### Screening crystals that contain indium for a target value of the minimum direct gap

Among 11 crystals that contain indium, one is sought whose minimum direct gap equals 0.741 eV within 0.070 eV. The candidates are calculated one after the other with r2SCAN+rVV10 in the unnamed code. All calculations use crystal structures that had previously been relaxed with r2SCAN.

The following table gives the mean atomic mass of all candidates, as known beforehand.

| candidate | structure | mean atomic mass (u) |
|---|---|---|
| Al2In3As5 | R3m | 77.30 |
| ZnIn2F4 | I4/mmm | 53.00 |
| AlIn2Cu3O6 | C2/m | 45.27 |
| GaInAg2Se4 | I-4 | 89.52 |
| ScIn2Cu3O6 | C2/m | 46.77 |
| AlGa2InSb4 | R3m | 96.04 |
| Al2GaIn2As5 | R3m | 72.79 |
| In6As5P | Cm | 91.21 |
| AlInP2 | R3m | 50.94 |
| GaIn2Cu3O6 | C2/m | 48.83 |
| GaIn3P4 | Cm | 67.26 |

Among crystals that contain indium, the minimum direct gap has in earlier results mostly fallen as the mean atomic mass rises, and the search is guided accordingly.

Starting with ZnIn2F4, the calculated minimum direct gap is 2.893 eV. As the value exceeds the target, the next candidate should have a higher mean atomic mass. This is AlGa2InSb4, at 96.04 u, which gives 0.225 eV. A straight line through the last two results puts the target at a mean atomic mass of about 87.72 u. Of the crystals left, GaInAg2Se4 comes nearest, with 89.52 u. It gives 0.580 eV. Since the value is too low, a candidate with a lower mean atomic mass is chosen, namely Al2In3As5 (77.30 u). The calculation gives 0.696 eV. This crystal is therefore the one sought, and the search ends.